**Search over share of W replaced by Ta for a chosen lattice parameter a in HfWN2 (P-6)**

Question: at which share of W replaced by Ta does the lattice parameter a of HfWN2 (P-6) reach 5.26 Å, within 0.01 Å? Answered by calculations with PBE in VASP. The calculations can be done at 0, 33.3, 66.7 and 100 % and at no other settings.

Initial setting 100 %. Result: 5.30 Å.

The starting setting was the end of the available range, and its value was too high. The search can move in one direction only. Next: 33.3 %, giving 5.26 Å. The target was 5.26 Å, and this result is within tolerance. Done.